This entry searches 9 crystals of space group P-43m for a bulk modulus of 57.1 GPa, allowing a deviation of 1.0 GPa. Each candidate is calculated separately with Stillinger-Weber in LAMMPS 22 Jul 2025.

Earlier calculations provide the mean nearest-neighbour distance for every candidate. These values are given in the following table.

| candidate | mean nearest-neighbour distance (Å) |
|---|---|
| CdHg3S4 | 2.531 |
| ZnCd3S4 | 2.439 |
| Cd3HgSe4 | 2.622 |
| Zn3CdTe4 | 2.667 |
| Zn3HgSe4 | 2.482 |
| Hg4Te3S | 2.652 |
| Cd3HgTe4 | 2.801 |
| ZnCd3Se4 | 2.537 |
| CdHg3Te4 | 2.798 |

Among crystals of space group P-43m, a larger mean nearest-neighbour distance has generally gone together with a lower bulk modulus in earlier results, and the search makes use of this.

1. The first candidate is Zn3HgSe4, for which the bulk modulus comes out as 67.5 GPa.
2. This is too high, so a crystal with a larger mean nearest-neighbour distance is taken next: Cd3HgSe4, whose mean nearest-neighbour distance is 2.622 Å. It gives 53.0 GPa.
3. The value lies below the target. The search therefore turns to ZnCd3Se4, whose mean nearest-neighbour distance of 2.537 Å is smaller, and obtains 57.5 GPa.

This value agrees with the target of 57.1 GPa within the tolerance, so this crystal is the one sought.